For GaN (wurtzite), we want a volume per atom of 12.015 Å³ (within 0.050 Å³) and ask which biaxial strain in the (11-20) plane gives it. Calculations with PBEsol in CP2K were used to find out. Our choice was restricted to the settings we could actually run, which were -3, -1.5, 0, +1.5 and +3 %.

We started at 0 % and got 11.548 Å³. Our current value is too low. From physics we expect that stretching a crystal usually gives it more volume. Following that, we chose +1.5 %, and it gave 11.789 Å³. Drawing a straight line through the last two results puts the target near +2.9 %, so we ran the closest available setting, +3 %, and got 12.044 Å³. This meets the target: at +3 %, the value is 12.044 Å³, which is close enough to 12.015 Å³. We needed three runs in total.